## Searching crystals that contain gallium for one with a wanted band gap

Finding which of the 12 crystals that contain gallium has a band gap of 1.34 eV, within 0.09 eV, meant calculating the candidates one after the other, which I did with optB88-vdW in SIESTA. Before these calculations, the structures were relaxed with PBEsol. The mean atomic mass, which did not need calculating, is given for each candidate in the table below.

\begin{tabular}{lr}
\hline
candidate & mean atomic mass (u) \\
\hline
Sc3Ga2InN6 (P3m1) & 39.4 \\
LaGa2 (P6/mmm) & 92.8 \\
GaIn4As4P (R3m) & 86.0 \\
Al3Ga2InAs6 (Cm) & 65.4 \\
Al3GaIn2P6 (P-4m2) & 47.2 \\
YAlGaN3 (Imm2) & 37.9 \\
AlGa3O6 (R3) & 33.2 \\
Ga3In3SbAs2P3 (Cm) & 76.5 \\
Sr4AlGa3Si4H4 (P3m1) & 43.9 \\
GaInN2 (R-3m) & 53.1 \\
AlGa2As3 (Cm) & 65.2 \\
AlGaIn2O6 (R3) & 42.2 \\
\hline
\end{tabular}

For crystals that contain gallium, earlier results show the mean atomic mass and band gap mostly move in opposite directions: where the mean atomic mass is higher, the band gap is mostly smaller. That guided the choice. For YAlGaN3, the first one I calculated, the result was 1.57 eV. Since the result was above the target, I moved to Sr4AlGa3Si4H4, with a higher mean atomic mass of 43.9 u, and got 0.30 eV. From a straight line through the last two results I estimated a mean atomic mass of about 39.0 u, and Sc3Ga2InN6, at 39.4 u, was the closest one still untried. Its result was 1.35 eV. This is therefore the crystal the search was meant to find, reached after three runs.